Searching among crystals that contain boron for a crystal with a chosen effective hole mass

Which of 12 crystals that contain boron has an effective hole mass of 3.7 mₑ, to within 0.1 mₑ? The effective hole mass is calculated for one candidate after another with PBE in VASP 6.6.1. Each candidate's band gap, taken from earlier calculations, appears in the following table.

```json
[
  {"candidate": "B6Sb", "structure": "R-3m", "band gap (eV)": 1.966},
  {"candidate": "Sc3In3B2N8", "structure": "P3m1", "band gap (eV)": 0.399},
  {"candidate": "RbMg2BO3F2", "structure": "R32", "band gap (eV)": 4.402},
  {"candidate": "Li3AgB4C4", "structure": "P2/m", "band gap (eV)": 0.515},
  {"candidate": "AlBP2", "structure": "P3m1", "band gap (eV)": 0.479},
  {"candidate": "Al10GaBN12", "structure": "P1", "band gap (eV)": 3.652},
  {"candidate": "Ga2In3BN6", "structure": "Cm", "band gap (eV)": 0.393},
  {"candidate": "TaNbB2O8", "structure": "I-4m2", "band gap (eV)": 2.901},
  {"candidate": "HfB2O5", "structure": "P2_1/c", "band gap (eV)": 4.447},
  {"candidate": "Al3B2As3P2", "structure": "R3m", "band gap (eV)": 0.625},
  {"candidate": "Sc2BN3", "structure": "P6_3mc", "band gap (eV)": 2.057},
  {"candidate": "Al2InB3N6", "structure": "P3m1", "band gap (eV)": 0.688}
]
```

For crystals that contain boron, earlier results indicate that effective hole mass is mostly larger where band gap is larger. The search uses this to pick candidates.

The first candidate is Ga2In3BN6, with an effective hole mass of 0.2 mₑ.

Since the result is too low, HfB2O5 is chosen next for its larger band gap of 4.447 eV, and it gives 3.8 mₑ.

Here the result is within the tolerance around the target 3.7 mₑ, so this is the crystal sought.